For AlBPN (P3m1), the thickness of a film with (11-20) faces is to be found at which the ionisation energy equals 5.244 eV to within 0.020 eV. The question is answered by calculations with WC, using GPAW. All calculations were performed on structures previously relaxed with HSE06. No settings other than 4.7, 6.3, 7.9 and 9.5 Å were considered in the calculations.

The value obtained in the first run, at 9.5 Å, is 5.064 eV.

A value that was too low was obtained in the first run, which used one of the two extreme settings. The remaining candidates all lay on one side, and 7.9 Å was taken next. The result was 5.232 eV. The target 5.244 eV is thereby reached within the tolerance, and no further runs were made.